From a set of 16 crystals of four elements, a crystal with a density of 4.15 g/cm³, within 0.20 g/cm³, is to be found by successive SevenNet-0+D3(BJ) calculations with SevenNet 0.13.0. The following table gives the mean atomic mass of each candidate, which is known in advance.

| candidate | structure | mean atomic mass (u) |
|---|---|---|
| CaMgCd2Cl8 | P2_1/m | 48 |
| Rb4AlGa3O8 | P-4m2 | 44 |
| KLaHf2O6 | Amm2 | 63 |
| Bi5AsTe3Se3 | P3m1 | 145 |
| ScAlGa2O6 | Cm | 31 |
| Bi5AsTe5Se4 | P3m1 | 138 |
| CaTaSbO6 | F-43m | 49 |
| In4Te2SeS | P3m1 | 103 |
| Sc4ZrTi2O12 | R-3 | 29 |
| NbAlPb2O6 | Fm-3m | 63 |
| ZnBe2Cd3O6 | P1 | 43 |
| ZrHfTi2O8 | I-4m2 | 41 |
| Ti2BrN2Cl | Pmm2 | 40 |
| PrBiSe2Cl2 | P4mm | 96 |
| NaScTi2O6 | Fm-3m | 26 |
| ZrTi2Pb3O9 | Cmmm | 64 |

For crystals of four elements, it is known from earlier results that the density is mostly higher where the mean atomic mass is higher. This relation is applied when candidates are chosen. The search begins with ZrHfTi2O8, for which a density of 5.52 g/cm³ is calculated. The value exceeds the target, so a candidate with a lower mean atomic mass is chosen. For NaScTi2O6 (26 u), 3.88 g/cm³ is obtained. Linear estimation based on the last two results indicates a mean atomic mass of roughly 28 u. The candidate nearest to this, Sc4ZrTi2O12 at 29 u, results in 4.31 g/cm³. This crystal is therefore the one sought, and the search was ended after three runs.